Task: find which of 11 crystals that contain selenium had a band gap of 3.095 eV, within 0.100 eV. The band gap was calculated with HSE06@PBE in GPAW 26.7.0, one candidate at a time. Structures used here came from an earlier relaxation with PBEsol.

The mean atomic mass of each candidate was already known:

| candidate | mean atomic mass (u) |
|---|---|
| SrLi4Se2I2 (P4/mmm) | 59 |
| Be3CdSe3S (R3m) | 51 |
| CdSeO3 (Pnma) | 48 |
| Ba2TaBiSe6 (Fm-3m) | 114 |
| Zn3CdSe4 (Cm) | 78 |
| Zn6SeS5 (P-4m2) | 53 |
| ZnCd5TeSe5 (Cm) | 96 |
| MgPbSe2 (R-3m) | 97 |
| Cd5TeSe2S2 (Imm2) | 91 |
| Cd8Te6SeS (F-43m) | 111 |
| Zn2HgTe2Se (I-4m2) | 111 |

The next candidate was chosen using earlier results for crystals that contain selenium, in which a higher mean atomic mass mostly came with a smaller band gap.

A first calculation on Zn2HgTe2Se gave a band gap of 1.066 eV. Result too low. Moved to a lower mean atomic mass with SrLi4Se2I2 (59 u): 3.090 eV. That matched the target of 3.095 eV within the tolerance, and the search among crystals stopped here.